The aim is to find, among 12 crystals of space group P3m1, a crystal whose density comes to 3.9 g/cm³ within 0.2 g/cm³. The density of one candidate at a time is calculated with PET-MAD-S 1.6 in UPET. The following table lists the candidates together with their mean atomic masses, which were available beforehand.

```
candidate	mean atomic mass (u)
CdGePN	58
Ge2Pb9C	169
SiGe	50
Li6AlIn5	54
In3Cu	102
Zn5HgTe5Se	104
SiGe5	65
CaGaSiH	35
MgBeCd2Te4	96
Zn2Hg4Te3S3	118
Mg2TeS	52
AlIn2P3	58
```

The choice of candidates followed a trend seen in earlier results for crystals of space group P3m1, where a higher mean atomic mass mostly comes with a higher density.

The search begins with In3Cu, and the calculation gives 7.7 g/cm³.

To bring the value down, the search turns to CaGaSiH, which has a lower mean atomic mass of 35 u. Its result is 3.4 g/cm³.

The last two results, joined by a straight line, point to a mean atomic mass of about 43 u. Since SiGe comes nearest among those left, with 50 u, it is calculated next and gives 3.9 g/cm³.

That result matches the target of 3.9 g/cm³, so this crystal is the one that was sought.